The pressure needed for a target density in Au (fcc)

Goal: find the pressure that brings the density of Au (fcc) to 18.28 g/cm³, give or take 0.04 g/cm³. Method: EAM, code: LAMMPS. Only 0, 2.5, 5 and 7.5 GPa are available as settings for a run.

The first run, at 7.5 GPa, gives 19.11 g/cm³. The value so far is too high. Since pressure raises the density, the next setting to try is 2.5 GPa, which gives 18.57 g/cm³. Fitting a straight line to the last two runs gives an estimate of about −0.2 GPa. We take 0 GPa, as close as we can get, and obtain 18.27 g/cm³. This is within the tolerance, and the search is complete after three runs.